# Bi3SbTe6 (single layer): finding the biaxial strain in its plane that gives the wanted electron affinity

We look for the biaxial strain in its plane at which the electron affinity of Bi3SbTe6 (single layer) reaches 3.900 eV, within 0.050 eV, and answer this with PBEsol calculations in GPAW 26.7.0. At present the workflow accepts just the settings -3, -1.5, 0, +1.5 and +3 %.

At +1.5 %, the first calculation yields 4.633 eV. Since the value is too high and one point gives no direction, we make a second run at -1.5 %. It yields 4.163 eV. By a linear estimate, the target lies at about -3.2 %. The run at -3 %, the nearest available setting, gives 3.911 eV. This is within the tolerance, so the search ends.

All runs so far appear in the following table in the order in which they were made.

```
strain (%)  electron affinity (eV)
1.5                          4.633
-1.5                         4.163
-3                           3.911
```